Among 12 crystals of three elements, a maximum zone-centre phonon frequency without LO shift of 393.91 cm⁻¹, within 20.00 cm⁻¹, is sought. Each candidate is calculated in turn with PBE in VASP 6.6.1.

Earlier calculations provide the mean nearest-neighbour distance listed below for each candidate.

```
candidate           mean nearest-neighbour distance (Å)
Rb2PtGe2 (P-3m1)                                   2.79
Na3ICl2 (P-3m1)                                    2.95
Rb2GeF6 (P-3m1)                                    2.10
GeSnO4 (Pmn2_1)                                    1.96
LiSbO2 (R-3m)                                      2.34
In3CoCu (P3m1)                                     2.66
BaZrSe3 (P6_3/mmc)                                 2.88
Ta2W2Mo (I4mm)                                     2.77
Ni4BiAs3 (Pmm2)                                    2.46
Na3LiCl4 (P-43m)                                   2.53
NaLi2F3 (I4/mmm)                                   2.01
BeSiN2 (I-42d)                                     1.76
```

For crystals of three elements, earlier results link a larger mean nearest-neighbour distance to a lower maximum zone-centre phonon frequency without LO shift in most cases. The choice follows this rule.

1. The search starts with In3CoCu, which gives 194.09 cm⁻¹.
2. The value lies below the target, so LiSbO2 is chosen for its smaller mean nearest-neighbour distance, 2.34 Å. It yields 408.29 cm⁻¹.

This is within the tolerance, and the search stops at this crystal after two runs.